Out of 14 films that contain vanadium, we want the one with a surface energy of 0.795 J/m², within 0.100 J/m². Calculations use PBE in VASP 6.6.1 and treat one candidate at a time.

The table below lists the mean nearest-neighbour distance for each candidate, taken from earlier calculations.

| candidate | crystal structure | film | mean nearest-neighbour distance (Å) |
|---|---|---|---|
| VWC(100) | Pmn2_1 | 7.4 Å | 2.012 |
| VNiSi(110) | half-Heusler | 3.9 Å | 2.272 |
| VMoN2(11-20) | P-6m2 | 7.1 Å | 2.035 |
| VAlCoCu(110) | P4mm | 3.9 Å | 2.355 |
| BiVO4(110) | I4_1/amd | 7.8 Å | 1.833 |
| VWO4(010) | Cmmm | 3.4 Å | 1.942 |
| TiVSi3Ge(100) | C2 | 4.2 Å | 2.506 |
| VPt4Mo(100) | C2/m | 8.4 Å | 2.696 |
| VAlO4(100) | I-4m2 | 5.5 Å | 1.773 |
| VO2(100) | rutile | 11.5 Å | 1.859 |
| CaV2O6(010) | C2/m | 7.3 Å | 1.764 |
| VCoSi(100) | Pnma | 6.0 Å | 2.315 |
| VRuO4(010) | Cmmm | 10.0 Å | 1.881 |
| VPtSi(110) | half-Heusler | 8.2 Å | 2.465 |

Previous results for films that contain vanadium indicate that the surface energy is mostly higher when the mean nearest-neighbour distance is larger. That helps us choose among the candidates.

The first candidate is VPt4Mo(100), and its surface energy comes out as 2.235 J/m².

The value exceeds the target. Next is VNiSi(110), with a smaller mean nearest-neighbour distance, namely 2.272 Å. The calculation gives 1.954 J/m².

The value exceeds the target, so VWO4(010), with a smaller mean nearest-neighbour distance of 1.942 Å, comes next and gives 0.792 J/m².

The search ends here, since this is the crystal we wanted.